The question here is simple: which strain along [100] under uniaxial stress gives W3MoO12 (Cm) a volume per atom of 14.00 Å³, to within 0.01 Å³? We answer it step by step with r2SCAN calculations in VASP 6.6.1. We are limited to a fixed set of settings here, namely -2.4, -1.2, 0, +1.2 and +2.4 %, so no other values can be chosen.

Our first calculation is at 0 %. The result is 14.04 Å³. At the moment the value is too high. It helps to recall that stretching a crystal usually gives it more volume. Following this, we choose −2.4 %, and the result is 13.96 Å³.

The last two runs define a straight line, which crosses the target near −1.2 %. The closest setting on offer is −1.2 %. It gives 14.00 Å³. This lies within the tolerance, so the search is finished after three runs.